Choice of a crystal with a prescribed transverse speed of sound from crystals of space group Cm

I searched 9 crystals of space group Cm for a transverse speed of sound of 2.00 km/s within 0.05 km/s. The transverse speed of sound of each candidate was computed individually with MACE-MPA-0 in MACE 0.3.16.

The following table gives the known mean atomic mass for every candidate.

```
candidate	mean atomic mass (u)
GaIn5As6	91
Sn4Se5S3	80
MgCuO2	30
Mg4Zn3HgTe6Se2	89
Zr3NbW2N6	68
Al3In2As4N	62
GaIn5As2N4	71
Lu3AlO6	65
B3AsP2	28
```

Earlier results for crystals of space group Cm show that those with a higher mean atomic mass mostly have a lower transverse speed of sound, and I used this to guide the choice.

A first calculation for MgCuO2 gave 2.65 km/s.

This is too high, so I turned to a crystal with a higher mean atomic mass: Al3In2As4N, whose mean atomic mass is 62 u. It gave 2.52 km/s.

To bring the value down, I chose GaIn5As2N4, whose mean atomic mass is higher at 71 u. Its result was 2.26 km/s.

A straight line through the last two results put the target at a mean atomic mass of about 80 u. Of the remaining candidates, Sn4Se5S3 came nearest (80 u) and gave 2.02 km/s.

Its value matches the target of 2.00 km/s within the tolerance, so this is the crystal I was looking for.